## Searching point defects in crystals that contain chlorine for a chosen maximum gap near the Fermi level

The task is to find a crystal with a maximum gap near the Fermi level of 2.3 eV, within 0.1 eV. There are 9 point defects in crystals that contain chlorine to choose from. We calculate them one by one with r2SCAN+D3(BJ) in VASP.

Earlier calculations give the distance to the site's neighbours of each candidate. The table below lists them.

```
candidate,crystal structure,defect,mean distance to neighbours (Å)
ZnCd2Cl6,P-3m1,25% Ga,2.5905
Bi2BrClO2,P4mm,"Hf-doped, cell of 24 atoms",2.0770
MgZnCl4,P-4m2,"Li-doped, cell of 24 atoms",2.3152
BiSCl,Pnma,12.5% Sb,3.0082
SbI3Cl8,P-1,16.7% Se,2.4828
AlClO,Pmmn,"P-doped, cell of 24 atoms",2.3809
Sn2AsPCl2,Pm,25% S,2.5631
ZrCl4,P2/c,"Se-doped, cell of 30 atoms",2.5172
ZrNCl,R-3m,"S-doped, cell of 24 atoms",2.8489
```

For point defects in crystals that contain chlorine, earlier results link distance to the site's neighbours and maximum gap near the Fermi level. Where the distance to the site's neighbours is larger, the maximum gap near the Fermi level is mostly smaller. This helps us pick candidates.

1. First we calculate BiSCl with 12.5% Sb. Its maximum gap near the Fermi level is 1.0 eV.
2. The value is below the target. Next comes S-doped ZrNCl, whose distance to the site's neighbours is smaller at 2.8489 Å. The result is 1.9 eV.
3. This is too low. So we pick a crystal with a smaller distance to the site's neighbours: ZnCd2Cl6 with 25% Ga, with 2.5905 Å. It gives 2.2 eV.

This crystal meets the target of 2.3 eV. The search ends after three runs.